### Finding the biaxial strain in the (001) plane at which Sr2TaFeO6 (P4/mmm) reaches a chosen volume per atom

The aim here is a volume per atom of 12.88 Å³ for Sr2TaFeO6 (P4/mmm), accurate to 0.03 Å³, and the setting to vary is the biaxial strain in the (001) plane. All runs use r2SCAN in VASP. It is worth stating the constraint explicitly: the only settings available for runs are 0, +1, +2 and +3 %.

At +2 %, the starting point, the result is 13.04 Å³.

The value so far is too high. Since stretching a crystal usually gives it more volume, the next setting should lie on the side this indicates, and so we take 0 %, which gives 12.71 Å³.

A straight line through the last two runs reaches the target at about +1.0 %. The nearest available setting is +1 %, and it gives 12.87 Å³.

The result is close enough to the target of 12.88 Å³, and no further runs are needed.